Search for the biaxial strain in the (10-10) plane at which Ta2CS (R-3m) reaches a target Fermi velocity

For Ta2CS (R-3m), the biaxial strain in the (10-10) plane is varied until the Fermi velocity comes within 0.010 ×10⁵ m/s of 5.852 ×10⁵ m/s, with each setting calculated in the unnamed plane-wave code at the PBEsol level. Runs are possible at the following settings only: -3.6, -2.4, -1.2 and 0 %.

The first run is made at 0 % and gives 5.649 ×10⁵ m/s. With the first run made at a limit of the range and its value too low, settings on only one side are left for consideration. -2.4 % is selected next. The result is 5.899 ×10⁵ m/s. The target is enclosed by the runs at -2.4 % and 0 %. A setting between them, -1.2 %, is therefore chosen, and 5.826 ×10⁵ m/s is obtained. A setting within the tolerance is not found. The results for the adjacent settings -2.4 % and -1.2 % lie on either side of the target of 5.852 ×10⁵ m/s, each outside the tolerance. Of the two, -1.2 % is closer, at 5.826 ×10⁵ m/s. The target is estimated to be reached at about -1.6 % by a straight line between them.